The target is a minimum direct gap of 5.49 eV for SiO2 (Pna2_1), with a tolerance of 0.01 eV. The strain along [001] under uniaxial stress is varied between runs, each calculated with PBE in VASP 6.6.1. At settings other than -3, -1.5, 0, +1.5 and +3 %, no runs could be done.

At 0 %, the first calculation yields 5.62 eV. Being too high, the result calls for a change of setting whose direction is not yet known. The run at -1.5 % gives 5.69 eV. A straight line through the last two runs reaches the target at about +2.8 %. The nearest available setting is +3 %, which gives 5.49 eV. This result is close enough to the target of 5.49 eV, so the search stops here, after three runs in total.